We searched 11 crystals of space group C2/m that contain tellurium for a crystal whose density of states near the Fermi level equals 0.309 states/eV per atom to within 0.020 states/eV per atom, calculating one candidate at a time with PBEsol in VASP 6.6.1.

Values of the mean nearest-neighbour distance from earlier calculations are given for all candidates in the table that follows.

```
candidate    mean nearest-neighbour distance (Å)
BiSbTe4                                   3.0783
Cd2TeSe                                   2.8195
Ni3Te4                                    2.5816
NbPt2Te6                                  2.7085
Au3BiTe4                                  2.7976
TaPt2Te2Se4                               2.5815
Hg2Pb3Te5                                 3.0868
Hg2TeSe                                   2.7980
PtGe3Te2Se2                               2.7123
Fe3Te4                                    2.5357
LiNiAgTe2                                 2.6385
```

For crystals of space group C2/m that contain tellurium, previous results indicated that a larger mean nearest-neighbour distance was mostly accompanied by a lower density of states near the Fermi level. This trend was used to choose the next candidate.

Starting with BiSbTe4, we obtained 0.572 states/eV per atom. As the last result was too high, the search moved to a larger mean nearest-neighbour distance and took Hg2Pb3Te5 (3.0868 Å), giving 0.304 states/eV per atom. With this result, the crystal that was looked for had been found.